Selecting, from crystals of space group R-3m that contain sulfur, a crystal of given mean nearest-neighbour distance

Which of 12 crystals of space group R-3m that contain sulfur has a mean nearest-neighbour distance of 2.762 Å, within a tolerance of 0.020 Å? To answer this, the mean nearest-neighbour distance of individual candidates is calculated in turn with LDA in CP2K. Values of the mean atomic mass, available beforehand for every candidate, are collected in the table below.

| candidate | mean atomic mass (u) |
|---|---|
| KLaS2 | 60.53 |
| Ge2TeS | 76.23 |
| Sn2TeS3 | 76.87 |
| RbLaS2 | 72.12 |
| Pb2TeS | 143.51 |
| RbScS2 | 48.64 |
| Zn5TeS4 | 58.27 |
| FeS | 43.95 |
| Cd4SnS5 | 72.86 |
| Bi2Se2S | 121.59 |
| Ge2Pb3S5 | 92.72 |
| Sn2SeS | 87.11 |

The choice of candidates draws on earlier results for crystals of space group R-3m that contain sulfur, which indicate that a higher mean atomic mass mostly goes together with a larger mean nearest-neighbour distance. The first candidate is Cd4SnS5, with a mean nearest-neighbour distance of 2.704 Å. This value is too low, so a crystal with a higher mean atomic mass is considered next: Sn2TeS3, whose mean atomic mass is 76.87 u. It gives 2.620 Å. With Sn2TeS3, the result diverged from the target in spite of the rule of thumb, which suggests that more than the mean atomic mass is involved. To raise the result, a candidate with a higher mean atomic mass is selected, namely Ge2Pb3S5 (92.72 u). It yields 2.766 Å. This crystal is therefore the one that was sought, and the search ends after three runs.